# Finding a crystal with a chosen elastic constant C44 among crystals that contain gallium

In this example we had 14 crystals that contain gallium and wanted to find one with an elastic constant C44 of 24.5 GPa, within 3.0 GPa. We calculated the elastic constant C44 with PET-OMat-S in UPET 0.3.1, one candidate at a time.

Earlier calculations had given us the mean nearest-neighbour distance for each candidate. The table below lists them.

```
candidate,mean nearest-neighbour distance (Å)
MgMn6AlGa2As3 (P-6m2),2.557
GaPb3 (Fm-3m),3.374
GaIn4As3N2 (R3m),2.386
AlGaNiPd (P4mm),2.551
AlGa7Sb8 (P-4m2),2.692
AlGa5As2P4 (P3m1),2.377
Sr2GaAsN4 (P4mm),2.069
Ga3In2Sb5 (R3m),2.728
Nd2GaAu2Bi (P-6m2),2.916
ZrGaAu (half-Heusler),2.730
AlGa2In2N5 (I-4m2),2.004
Ga2Fe3Co3C (P4mm),2.176
Ce2GaSb4As (I4mm),3.160
AgGaS2 (P-4m2),2.386
```

We used a trend seen in earlier results for crystals that contain gallium: those with a larger mean nearest-neighbour distance mostly had a lower elastic constant C44. This guided which candidate we picked.

The first candidate was Sr2GaAsN4, and its elastic constant C44 came out as 48.8 GPa. We were above the target. Following the rule of thumb, we tried GaIn4As3N2, whose mean nearest-neighbour distance of 2.386 Å is larger. The result was 22.7 GPa. Since this matched the target of 24.5 GPa closely enough, we had found the crystal we wanted.